Sought: a crystal among 11 crystals of two elements whose maximum instantaneous d-shell moment is 1.45 μB, within 0.09 μB. The maximum instantaneous d-shell moment is obtained with PBEsol+DMFT in w2dynamics 1.1.5 on the bands of Quantum ESPRESSO 7.5, for one candidate at a time. Relaxation of the crystal structures had been carried out with r2SCAN in advance. The DMFT results are for the paramagnetic state at 600 K.

Listed below, for each candidate, is the maximum lasting d-shell moment as obtained in earlier calculations.

```
candidate   structure  max. lasting moment of a d shell (μB)
VPt              Pmma                                  0.488
TiAl5             R32                                  0.362
Mn3Si      Cu3Au type                                  2.367
V2Se3            R-3c                                  1.307
Mn3Sn           Fm-3m                                  3.674
Mn2N            P-31m                                  2.626
AgPd             R-3m                                  0.027
Ru4W             I4/m                                  0.113
AlNi            P2_13                                  0.042
Ni2B           I4/mcm                                  0.069
Al3Co2          P-3m1                                  0.191
```

In the earlier results for crystals of two elements, the maximum instantaneous d-shell moment was mostly larger for crystals whose maximum lasting d-shell moment is larger. This trend guided the order in which candidates were examined. The first candidate is Ni2B, and its maximum instantaneous d-shell moment comes out as 1.04 μB. With the result too low, VPt is taken next, as its maximum lasting d-shell moment of 0.488 μB is larger. It gives 1.97 μB. A straight line through the last two results puts the target at a maximum lasting d-shell moment of about 0.254 μB. Of the remaining candidates, Al3Co2 comes closest with 0.191 μB, and it gives 1.33 μB. A straight line through the last two results puts the target at a maximum lasting d-shell moment of about 0.247 μB. Of the remaining candidates, TiAl5 comes closest (0.362 μB), and it gives 1.70 μB. The search was stopped after four runs. A maximum lasting d-shell moment between 0.191 μB and 0.362 μB is expected for the wanted crystal, as inferred from the results collected and from the rule followed in the search. None of the candidates left untried lies in that interval. Of the crystals computed, Al3Co2 came closest, with 1.33 μB.